### Finding the share of Ni replaced by Pt that gives MnFeNi6 (P4/mmm) the desired lattice parameter c

At which share of Ni replaced by Pt does the lattice parameter c of MnFeNi6 (P4/mmm) come to 7.07 Å, within 0.04 Å? The question was answered with PET-OMat-S calculations carried out in UPET 0.3.1. Runs are available at 0, 33.3, 41.7, 75 and 100 % and at no other settings, which means the setting in question can only be one of these.

The first run, at 33.3 %, gives 7.37 Å. As the result is too high and the direction of change is not yet known, the next run is placed at 41.7 %, which yields 7.46 Å. A linear estimate from the last two results places the target near 5.3 %. The closest setting available is 0 %, where the value is 7.09 Å. The result is within the tolerance of the target, which concludes the search.

For reference, the runs discussed so far are listed below in chronological order.

```
share replaced (%)	c (Å)
33.3	7.37
41.7	7.46
0	7.09
```